**Finding the pressure at which AlRh (CsCl type) reaches a target lattice parameter a**

To find the pressure that brings the lattice parameter a of AlRh (CsCl type) to 2.9487 Å (tolerance 0.0020 Å), we ran a series of PBEsol calculations in VASP. Only the settings 0, 2.5, 5 and 7.5 GPa are accessible in the present set of runs.

Starting from 0 GPa, we obtain 2.9718 Å. At this stage the result was too high. It is known that pressure usually shortens the lattice parameters, so 2.5 GPa was chosen next, giving 2.9605 Å.

Linear estimation from the last two results places the target near 5.1 GPa, so we ran 5 GPa, which yields 2.9498 Å. No further settings were tried, as this value falls within the tolerance. The search thus required three runs.